### Finding the pressure that gives HfC (rock salt) a target mean nearest-neighbour distance

Target: a mean nearest-neighbour distance of 2.299 Å for HfC (rock salt), to within 0.002 Å, by varying the pressure. Calculations were done with PBE+SOC in VASP. Only 0, 4, 8 and 16 GPa can be used as settings for the runs.

At 4 GPa the result is 2.310 Å. The current value is too high. As pressure usually brings the atoms closer together, 16 GPa is the sensible next step, and it gives 2.277 Å. Linearly, the target should lie near 8.0 GPa. The closest setting available is 8 GPa, and it gives 2.299 Å. That is within the tolerance of the target, so the search stops here.